## Biaxial strain in the (111) plane as a control on the in-plane stress of Ti3AlN (Pm-3m)

The aim here is to find the biaxial strain in the (111) plane at which Ti3AlN (Pm-3m) attains an in-plane stress of 2.4 GPa, to within 0.7 GPa. The in-plane stress is computed with r2SCAN in VASP 6.6.1. No settings other than -3, -1.5, +1.5 and +3 % were considered in the runs.

The search opens with a run at -1.5 %, which gives -2.9 GPa. The current value is too low, and the physics offers a clear guide here: more stretching needs more tensile stress. Following this, the search turns to +3 %, where the value is 6.7 GPa. From a linear estimate based on the last two runs, the target should lie near +1.0 %. A run at the nearest available setting, +1.5 %, gives 2.9 GPa. With the result now inside the tolerance, the search ends. It required three runs in all.

The following table summarizes each of the runs described above, in order of execution.

| strain (%) | in-plane stress (GPa) |
|---|---|
| -1.5 | -2.9 |
| 3 | 6.7 |
| 1.5 | 2.9 |